Among 12 films with (001) faces that contain sulfur, one with a work function of 5.06 eV, within 0.10 eV, is sought. The work function is calculated for one candidate at a time at the r2SCAN level with the unnamed code. The mean nearest-neighbour distance of each candidate, as known from earlier calculations, is listed in the following table.

| candidate | crystal structure | film | mean nearest-neighbour distance (Å) |
|---|---|---|---|
| LuYS2(001) | – | 11 Å, Y at the surface | 2.68 |
| CoMo2S4(001) | C2/m | 10.8 Å | 2.27 |
| Cu4AgAs3S4(001) | – | 11 Å, Ag at the surface | 2.24 |
| LuZrS2(001) | – | 11 Å, Zr at the surface | 2.64 |
| NiSbS(001) | P2_13 | 8.8 Å | 2.36 |
| Cu4BiAs3S4(001) | – | 11 Å, Bi at the surface | 2.25 |
| NbPS(001) | Immm | 6.0 Å | 2.45 |
| LuS(001) | – | 11 Å, Lu at the surface | 2.66 |
| RuS2(001) | Pnnm | 3.6 Å | 2.20 |
| LuScS2(001) | – | 11 Å, Sc at the surface | 2.61 |
| CuAsS(001) | Pnma | 10.7 Å | 2.22 |
| Sn4S5(001) | I4/m | 8.3 Å | 2.66 |

Earlier results for films with (001) faces that contain sulfur show that a larger mean nearest-neighbour distance mostly goes with a smaller work function, and this trend is used to guide the choice of candidates. The search begins with NiSbS(001), for which a work function of 4.70 eV is calculated. The value falls short of the target, so a candidate with a smaller mean nearest-neighbour distance is chosen. For Cu4BiAs3S4(001) (2.25 Å), 4.33 eV is obtained. This result for Cu4BiAs3S4(001) runs counter to the rule of thumb, so the mean nearest-neighbour distance cannot be the sole determining factor. The search continues with the remaining candidates. A smaller mean nearest-neighbour distance is sought next because the value is too low, and CuAsS(001), with a mean nearest-neighbour distance of 2.22 Å, gives 4.99 eV. With this value, the target of 5.06 eV is reached, and this crystal was taken as the answer after three runs.